# Which of the crystals that contain titanium has the effective electron mass we need

The question was which of 8 crystals that contain titanium has an effective electron mass of 1.16 mₑ, to within 0.05 mₑ. I calculated the effective electron mass for one candidate at a time with r2SCAN in VASP. These calculations start from structures relaxed earlier with PBEsol. Here are the minimum direct gaps of the candidates, as known from previous calculations:

```
candidate           minimum direct gap (eV)
TiGeO4 (Cmmm)                           1.7
Ba3Ti2SnO9 (Pmm2)                       3.1
Sr3ZrTi2O9 (P-3m1)                      2.9
Ti3SnO8 (P-4)                           4.2
TiSiO4 (P6_3mc)                         4.6
BaSrZrTiO6 (F-43m)                      2.9
Zr2TiSiO8 (C2/m)                        1.9
TiSiSn2O8 (Cmm2)                        2.5
```

Among crystals that contain titanium, a larger minimum direct gap usually goes with a larger effective electron mass, at least in earlier results. That steered which candidates I picked. The search began with Ba3Ti2SnO9, giving 1.56 mₑ. Being above the target, this pointed towards a smaller minimum direct gap, so I took TiSiSn2O8 next, with a minimum direct gap of 2.5 eV, and got 1.51 mₑ. Too high, so I moved to a crystal with a smaller minimum direct gap, namely Zr2TiSiO8 (1.9 eV), which gave 1.08 mₑ. No luck, I'm sorry to say. The search is done, and whilst the results and the guiding rule suggest a minimum direct gap somewhere from 1.9 eV to 2.5 eV, there isn't an untried candidate within those bounds. Of everything tested, Zr2TiSiO8 came nearest, at 1.08 mₑ.